We look for the biaxial strain in the (0001) plane that gives Ge3N4 (P6_3/m) a minimum direct gap of 2.18 eV, within 0.02 eV. Each run is a PBEsol calculation in the unnamed code. Runs were possible at a fixed set of settings only. These were -0.5, 0, +0.5 and +1 %.

At 0 %, the calculation gives 2.09 eV. This falls short of the target. A single run cannot show the trend, so we test +1 %. It gives 1.86 eV. A linear estimate from the last two results points to about -0.39 %. We run the closest setting, -0.5 %, and get 2.19 eV. That meets the target of 2.18 eV, so the search is over.

Here are all the runs from this search, in the order they were carried out.

```
strain (%)  minimum direct gap (eV)
0                              2.09
1                              1.86
-0.5                           2.19
```